The question is this. At what pressure does the volume per atom of CsPb2Cl5 (I4/mcm) reach 29.472 Å³, within 0.200 Å³? We answer it with PBEsol calculations in GPAW 26.7.0. We can only run the calculations at 0, 1, 2 and 3 GPa.

To begin, we take 3 GPa. This yields 26.005 Å³. The result so far is too low. Physics gives a guide here: pressure lowers the volume per atom. Following it, we choose 2 GPa and obtain 26.864 Å³. That step went the right way but not far enough. We go further, to 1 GPa. This gives 27.987 Å³. Fit a straight line to the last two points. It meets the target at about -0.3 GPa. So the next run is at 0 GPa, the nearest setting, and gives 29.563 Å³. This meets the target of 29.472 Å³. We stop here.